This search looked for an effective hole mass of 0.57 mₑ, within 0.02 mₑ, among 8 crystals of three elements. The effective hole mass was computed candidate by candidate with rVV10 in VASP 6.6.1. Earlier calculations had already given the band gap for every candidate. These values are shown in the table.

| candidate | structure | band gap (eV) |
|---|---|---|
| Pb3I5Br | P3m1 | 1.95 |
| Pb4SO3 | Pm | 1.31 |
| Sc4GeTe7 | P-3m1 | 0.52 |
| HfGeN2 | R-3m | 0.40 |
| KYS2 | R-3m | 2.25 |
| ScSbSe3 | R3m | 0.81 |
| Sc4Te5Se | Cm | 0.40 |
| Mo2SeS3 | P3m1 | 0.67 |

Among crystals of three elements, a larger band gap had mostly gone with a larger effective hole mass in earlier results. The search used this as a guide, within crystals of three elements only.

First, Sc4GeTe7 was calculated. Its effective hole mass came out as 0.45 mₑ. The result lay below the target. The next candidate, ScSbSe3, had a larger band gap (0.81 eV) and gave 0.58 mₑ. This crystal met the target, so the search stopped here.